Screening crystals that contain aluminium by mean nearest-neighbour distance

Goal: a mean nearest-neighbour distance of 2.7726 Å, to within 0.0300 Å. The candidates are 8 crystals that contain aluminium. PET-OMat-S calculations in UPET are run for one at a time. The mean atomic mass of each candidate is already known:

```
candidate   structure  mean atomic mass (u)
TiAl2W3C2        P3m1                 84.67
Al5InSb6         C222                 81.69
La2Al3Pb         Pmm2                 94.33
Al2Ga2SiO8       C2/m                 26.88
LaYAl2O6        I-42m                 37.78
AlIn2AsN2        P3m1                 59.93
Al5GaSb4P2         Cm                 62.80
Al3In2Sb5         R3m                 91.94
```

Among crystals that contain aluminium, a higher mean atomic mass mostly goes with a larger mean nearest-neighbour distance. Earlier results show this. We use it to pick the next candidate.

Candidate one is Al5InSb6. Its calculated mean nearest-neighbour distance is 2.7128 Å. Too low. We move to a higher mean atomic mass and pick Al3In2Sb5 (91.94 u). The result is 2.7285 Å. This falls short. A higher mean atomic mass should help, so La2Al3Pb is tried. Its mean atomic mass is 94.33 u, its result 2.8411 Å. Summary of the search: three runs in total, and no crystal found. Judging by the results and the guiding rule, the wanted mean atomic mass lies between 91.94 u and 94.33 u. No untried candidate has a value in this interval. Nearest was Al3In2Sb5, with 2.7285 Å.